The task is to determine the share of Li replaced by Na that brings the shear modulus of LiH (rock salt) to 33.7 GPa within 1.0 GPa. All runs use PBEsol in GPAW. The set of permitted settings is 0, 25, 50, 75 and 100 %. Runs outside this set are not possible.

A first calculation at 100 % returns 20.8 GPa. The extreme setting used first gave a value below the target, so the search continues on one side only, with 50 %. The result is 27.7 GPa. The last two runs, joined by a straight line, give an estimate of about 7 %. The next run is at 0 %, the nearest setting available, and gives 44.4 GPa. Drawing a straight line through the last two points puts the target near 32 %. The run at 25 %, the closest available setting, gives 33.8 GPa. This is within tolerance of the target, and the search ends.

All runs described above are listed below in the order in which they were made.

\begin{tabular}{lr}
\hline
share replaced (\%) & shear modulus (GPa) \\
\hline
100 & 20.8 \\
50 & 27.7 \\
0 & 44.4 \\
25 & 33.8 \\
\hline
\end{tabular}